# Finding the biaxial strain in the (001) plane that gives WMoSe2S2 (Pm) a target effective hole mass

The aim of this search is to find the biaxial strain in the (001) plane at which the effective hole mass of WMoSe2S2 (Pm) reaches 1.08 mₑ, within 0.02 mₑ. Each run is a rev-vdW-DF2 calculation in VASP. The set of settings for which runs can be carried out is fixed to -3, -1.5, 0, +1.5 and +3 %.

The first run, at 0 %, gives 0.84 mₑ. The value so far is too low, but one run gives no direction. A second run at −1.5 % gives 0.94 mₑ. The last two results define a straight line that reaches the target at about −3.6 %. Since the closest setting available is −3 %, the next run uses it and gives 1.07 mₑ. That is close enough to the target of 1.08 mₑ, and the search stops after three runs.